Search for a given minimum direct gap among crystals that contain thallium

Which of 11 crystals that contain thallium has a minimum direct gap of 0.4 eV, within a tolerance of 0.1 eV? To answer this, the minimum direct gap is computed for each candidate in turn with PBEsol in GPAW. The following table lists the candidates together with their mean atomic mass, which is already known.

```
candidate    structure  mean atomic mass (u)
YTlSe2            R-3m                112.81
InTlBrCl          P4mm                108.64
TlBiI4            Cmmm                153.49
Mg2AlTlCl8        Cmmm                 46.96
TlHClF            Ima2                 64.96
Cs2Tl2I3Cl3        R3m                116.16
TlBr         rock salt                142.14
TlAu3IN           P3m1                156.03
Tl4SnS4          P-43m                118.27
TlCl         CsCl type                119.91
Tl2SnPbI6       P4/mmm                149.61
```

In crystals that contain thallium, a higher mean atomic mass has usually been associated with a smaller minimum direct gap. This observation, limited to crystals that contain thallium, guides the order in which candidates are examined. The initial candidate, Cs2Tl2I3Cl3, gives a value of 0.9 eV. This result is too high, so a crystal with a higher mean atomic mass is taken next: TlBr, whose mean atomic mass is 142.14 u. It gives 1.8 eV. The result for TlBr moved away from the target, contrary to the rule of thumb, which shows that the mean atomic mass does not determine the outcome alone. The search continues nonetheless. Since the value exceeds the target, the search turns to a crystal with a higher mean atomic mass, namely TlAu3IN (156.03 u). The result is 0.4 eV. This crystal is therefore the one sought, and the search concludes.